Biaxial strain in the (010) plane as a control on the mean nearest-neighbour distance of ZrTaMn (Imma)

We want the mean nearest-neighbour distance of ZrTaMn (Imma) at 2.696 Å, within 0.003 Å. Calculations with PBE in VASP tell us which biaxial strain in the (010) plane achieves this. Here the calculation accepts only a few settings, namely -3, -2, -1 and 0 %.

The first run, at 0 %, gives 2.719 Å. The value so far is too high. Since stretching a crystal usually moves its atoms apart, we move to −1 %, which gives 2.697 Å. With this value inside the tolerance, the search is complete after two runs.